This section looks for a crystal among 13 crystals of space group P6_3/mmc whose longitudinal speed of sound is 2.51 km/s, give or take 0.10 km/s. Candidates are calculated one by one with PBE in VASP.

The mean nearest-neighbour distance of every candidate is already known from earlier calculations. The table below collects these values.

| candidate | mean nearest-neighbour distance (Å) |
|---|---|
| Mg2In2O5 | 2.0414 |
| K3Sb | 3.5679 |
| K3P | 3.3220 |
| Sn | 2.8743 |
| LiBeSb | 2.6214 |
| NaLiS | 2.5869 |
| K3Bi | 3.6327 |
| In2Cd2O5 | 2.1888 |
| GaCuO2 | 1.9098 |
| KLiS | 2.7290 |
| Li3Bi | 2.7637 |
| BaLiPdH3 | 2.0397 |
| AlAuS2 | 2.3399 |

Among crystals of space group P6_3/mmc, earlier results indicate that the mean nearest-neighbour distance and the longitudinal speed of sound tend to move in opposite directions. This is used to guide the choice.

The first candidate is Mg2In2O5, with a longitudinal speed of sound of 6.12 km/s. Too high, so a larger mean nearest-neighbour distance is called for. The next choice is K3Bi, at 3.6327 Å, and it yields 2.49 km/s. This crystal fits the target of 2.51 km/s, which ends the search.